For In4Se3S (P3m1) I wanted the biaxial strain in the (0001) plane at which the in-plane stress reaches -0.996 GPa, within 0.200 GPa. I searched for it with LDA calculations in CP2K 2026.2. The available settings are -2, -1, +1 and +2 %. No runs are possible between or beyond these values.

The first run, at +1 %, gave 0.813 GPa. The current value is too high. More stretching needs more tensile stress, so I chose -2 % as the next setting. It gave -1.873 GPa. Drawing a straight line through the last two results, I expected the target near -1.0 %. The closest setting I could use was -1 %, which gave -0.899 GPa. Since this lies within the tolerance, no further runs were needed. The search took three runs in total.